### Tuning the minimum direct gap of SnPb3O4 (I4mm) by biaxial strain in the (001) plane

Task: find the biaxial strain in the (001) plane at which the minimum direct gap of SnPb3O4 (I4mm) reaches 2.062 eV, within 0.020 eV. Calculations with rev-vdW-DF2 in Quantum ESPRESSO answer this. At -2.4, -1.2, 0, +1.2 and +2.4 % a run is possible, and at no other setting.

Run one: 0 %, giving 1.936 eV. That is too low. One run cannot show which way to go, so a second one follows at -1.2 %. It gives 2.059 eV. That is within the tolerance of the target, so the search ends.